Using LDA (VWN) in FLEUR, we work through 9 crystals of space group Cmmm that contain oxygen, one at a time, in search of a band gap of 1.74 eV within 0.09 eV. The calculations start from crystal structures relaxed with LDA. Each candidate comes with a known mean atomic mass, collected in the table below.

| candidate | mean atomic mass (u) |
|---|---|
| HfSiO4 | 45 |
| GePbO4 | 57 |
| TiSiO4 | 23 |
| SiGeO4 | 27 |
| NbAlO4 | 31 |
| TiPbO4 | 53 |
| SnSiO4 | 35 |
| SiPbO4 | 50 |
| HfNb2Pb3O9 | 75 |

Earlier results for crystals of space group Cmmm that contain oxygen show that those with a higher mean atomic mass mostly have a smaller band gap. This guides the choice of candidates.

We begin with SnSiO4, which gives 2.33 eV. We continue with HfSiO4, whose mean atomic mass is higher at 45 u, because the last result is too high. This yields 1.79 eV. This crystal is the one the search looks for, so it ends here.